### The biaxial strain in the (0001) plane required for a set strain normal to the plane in CoRh (WC type)

Problem: find the biaxial strain in the (0001) plane for which the strain normal to the plane of CoRh (WC type) equals -0.64 % within a tolerance of 0.10 %. Calculations use PBE in Quantum ESPRESSO. Consider only -2, -1, +1 and +2 %, since runs at any other setting are not possible here.

The run at +2 % returns -1.23 %.

The value so far is too low. Since a crystal that is stretched in a plane usually gets thinner across it, the next setting is +1 %. It gives -0.60 %. This lies within the tolerance, and the search ends.